# Exercise: screening crystals that contain tellurium by Young's modulus

The task is to find, among 10 crystals that contain tellurium, one whose Young's modulus is 57.32 GPa to within 1.00 GPa. Each candidate is calculated in turn with PET-MAD-S 1.6 in UPET 0.3.1.

We start from known values. The volume per atom of each candidate has been calculated before, and the table shows the results.

```
candidate	volume per atom (Å³)
Hg4Te3S (P-4m2)	33.0
Zn2Pb3Te4Se (C2/m)	32.4
Zn3Te2S (I4/mmm)	21.9
CdSnPbTe3 (P3m1)	31.8
ZnGeTe2 (R-3m)	25.0
ZnCdSn6Te8 (I4/mmm)	30.9
Ge4Te3Se (Cm)	27.0
Cd4Hg2Te3Se3 (P3m1)	32.2
Zn6Te4SeS (C2)	25.9
SnPb5TeSe5 (P3m1)	30.2
```

For crystals that contain tellurium, earlier results suggest that the Young's modulus tends to be lower when the volume per atom is larger. We let this guide the search. Starting with ZnCdSn6Te8, we find a Young's modulus of 53.88 GPa. The result is below the target. The next candidate should have a smaller volume per atom, so we take SnPb5TeSe5 (30.2 Å³) and obtain 57.16 GPa. Since this crystal meets the target, the search is finished after two runs.